Selection from crystals of three elements by effective electron mass

The effective electron mass is calculated with WC in GPAW 26.7.0 for one candidate at a time, until one of 12 crystals of three elements gives 0.32 mₑ within 0.04 mₑ. The calculations were based on structures previously relaxed with PBE.

The band gap of each candidate is known from earlier calculations and is listed below.

```
candidate,band gap (eV)
K3GaP2 (C2/c),1.242
Al3InP4 (Cm),1.571
BiVO4 (I4_1/amd),2.559
Ge2SnO6 (C2),2.514
ZnGeCl6 (R-3),1.345
CaTiO3 (R3m),2.376
Mg6Te5S (Cm),1.808
TiSiC2 (P3m1),1.079
MgHfO3 (C2/m),3.660
NbAlO4 (Cmc2_1),3.119
NbBiO4 (Cmmm),1.387
Ga3InP4 (Cm),0.850
```

Among crystals of three elements, a larger band gap has mostly been found together with a larger effective electron mass in earlier calculations, and the search is guided accordingly.

First, ZnGeCl6 is calculated. Its effective electron mass is 0.52 mₑ. Too high. A smaller band gap is chosen next, that of K3GaP2 (1.242 eV), which yields 0.33 mₑ. The search among the crystals ends here, since this one fulfils the condition.